**Setting the uniaxial stress of AlNi (CsCl type) by varying the strain along [110] under uniaxial stress**

We ask at which strain along [110] under uniaxial stress the uniaxial stress of AlNi (CsCl type) reaches 3.510 GPa, within 0.400 GPa. We answer this with PBE calculations in GPAW. Calculations are available only at -2, -1, +1 and +2 %.

The initial setting is -2 %. It yields -4.297 GPa. The current result is too low. It is known that more stretching needs more tensile stress. This points to -1 %, which yields -2.266 GPa. A linear estimate from the last two runs points to about +1.8 %. We run the closest available setting, +2 %. This yields 4.458 GPa. The target lies between the results at -1 % and +2 %, so the next run is at +1 %, between the two. It gives 2.283 GPa. The closest result, 4.458 GPa, comes from +2 %. It still lies outside the tolerance. The target of 3.510 GPa lies between the results of the neighbouring settings +1 % and +2 %. A linear interpolation between them gives about +1.6 %. No setting therefore satisfies the target.